For HgSnPb2 (Cm), the aim was to find the pressure at which the lattice parameter b came to 3.3403 Å, to within 0.0070 Å. This was done by calculations with PBEsol, using SIESTA 5.4.2. Calculations could be performed at 0, 1.5, 3, 4.5 and 6 GPa, and at these settings alone.

The search began at 6 GPa, where the value came out at 3.2702 Å. The current result was too low. As pressure usually shortens the lattice parameters, the setting was moved to 3 GPa, where the value came out at 3.3379 Å. This result met the target of 3.3403 Å within the tolerance, which ended the search after two runs.